**The transverse speed of sound of crystals that contain germanium and the search for a target value**

Task: find which of 13 crystals that contain germanium has a transverse speed of sound of 3.85 km/s within 0.10 km/s, calculating the transverse speed of sound with PBEsol in Quantum ESPRESSO 7.5 for one candidate at a time. From earlier calculations, the candidates have the following volumes per atom.

```
candidate,structure,volume per atom (Å³)
HfGeO4,P2/c,12.2
HfGe2SnO8,Cmmm,10.9
NaGe3,Cu3Au type,18.9
GeS2,P3_121,22.5
ZrHfGe2,P4/mmm,19.6
GeSnS4,I-4,25.5
GeS,R3m,19.3
AlCuGe,half-Heusler,16.4
Mg4SiGe,P4/mmm,21.3
TlAgGeF6,F-43m,16.8
ZrGeO4,I-4m2,12.4
SiGeO4,I4_1md,8.6
SiGe2SnO8,P2/m,9.7
```

In earlier results for crystals that contain germanium, volumes per atom and transverse speeds of sound mostly move in opposite directions, a larger volume per atom going with a lower transverse speed of sound. This guides the choice.

1. The first run, for ZrHfGe2, gives 2.41 km/s.
2. Below the target, so a smaller volume per atom is needed: ZrGeO4, at 12.4 Å³, gives 3.29 km/s.
3. Too low. Next is SiGe2SnO8, whose volume per atom is smaller (9.7 Å³). Result: 4.62 km/s.
4. A straight line through the last two results puts the target at a volume per atom of about 11.3 Å³. Nearest among those left is HfGe2SnO8 (10.9 Å³), which gives 3.88 km/s.

This crystal is therefore the answer, found after four runs.